## Locating the biaxial strain in the (001) plane at which ZrHfO4 (P-4m2) reaches a target band gap

Search over biaxial strain in the (001) plane for ZrHfO4 (P-4m2). Goal: band gap 4.271 eV ± 0.010 eV. Each run uses PBEsol in FLEUR. The available settings are limited to -1.6, -0.8, 0, +0.8 and +1.6 %.

First run, at 0 %: 4.197 eV. The result falls short of the target, but one point does not fix the direction. Second run at -0.8 %: 4.231 eV. A straight line through the last two runs reaches the target at about -1.74 %. The nearest available setting, -1.6 %, gives 4.265 eV. This is within tolerance. The search ends.

All runs described above are listed below in the order performed.

```
strain (%),band gap (eV)
0,4.197
-0.8,4.231
-1.6,4.265
```